### The maximum zone-centre phonon frequency without LO shift of crystals that contain sulfur and a search for a chosen value

The question here was which of the 16 crystals that contain sulfur reaches a maximum zone-centre phonon frequency without LO shift of 334 cm⁻¹ to within 5 cm⁻¹. I used PET-OMAD-S in UPET 0.3.1 and calculated the candidates one after the other. For each candidate, the mean nearest-neighbour distance is known from earlier calculations, as shown in the following table.

```json
[
  {"candidate": "GaCuS2", "structure": "I-42d", "mean nearest-neighbour distance (Å)": 2.274},
  {"candidate": "InTlS2", "structure": "R-3m", "mean nearest-neighbour distance (Å)": 2.768},
  {"candidate": "Cu4SeS3", "structure": "P3m1", "mean nearest-neighbour distance (Å)": 2.225},
  {"candidate": "BaTi2SnS6", "structure": "P4/mmm", "mean nearest-neighbour distance (Å)": 2.542},
  {"candidate": "SnPb2Te2S", "structure": "P-3m1", "mean nearest-neighbour distance (Å)": 3.055},
  {"candidate": "Pb2Se3S", "structure": "Fmm2", "mean nearest-neighbour distance (Å)": 2.581},
  {"candidate": "Mg3Cd3Se2S4", "structure": "P3m1", "mean nearest-neighbour distance (Å)": 2.496},
  {"candidate": "Cd2SnS3", "structure": "P-3m1", "mean nearest-neighbour distance (Å)": 2.738},
  {"candidate": "Zn3Hg2SeS4", "structure": "Imm2", "mean nearest-neighbour distance (Å)": 2.385},
  {"candidate": "KBiS2", "structure": "R-3m", "mean nearest-neighbour distance (Å)": 2.916},
  {"candidate": "ZnS", "structure": "zinc blende", "mean nearest-neighbour distance (Å)": 2.320},
  {"candidate": "RbBiS2", "structure": "R-3m", "mean nearest-neighbour distance (Å)": 2.949},
  {"candidate": "Cu2ZnSnS4", "structure": "I-4", "mean nearest-neighbour distance (Å)": 2.300},
  {"candidate": "LaYS3", "structure": "P3m1", "mean nearest-neighbour distance (Å)": 2.775},
  {"candidate": "Mg4TeSeS2", "structure": "R3m", "mean nearest-neighbour distance (Å)": 2.513},
  {"candidate": "ZnHg2PbS4", "structure": "R3m", "mean nearest-neighbour distance (Å)": 2.496}
]
```

Among crystals that contain sulfur, a larger mean nearest-neighbour distance mostly goes with a lower maximum zone-centre phonon frequency without LO shift, according to earlier results. This helped me decide which candidate to try.

1. The first candidate I calculated was Cd2SnS3, and its maximum zone-centre phonon frequency without LO shift came out as 243 cm⁻¹.
2. This was too low, so I chose a crystal with a smaller mean nearest-neighbour distance next: Zn3Hg2SeS4, whose mean nearest-neighbour distance is 2.385 Å. It gave 302 cm⁻¹.
3. Since the result was below the target, I moved to a smaller mean nearest-neighbour distance and tried Cu4SeS3 (2.225 Å), which gave 332 cm⁻¹.

This crystal is the one I was looking for, so the search ended there.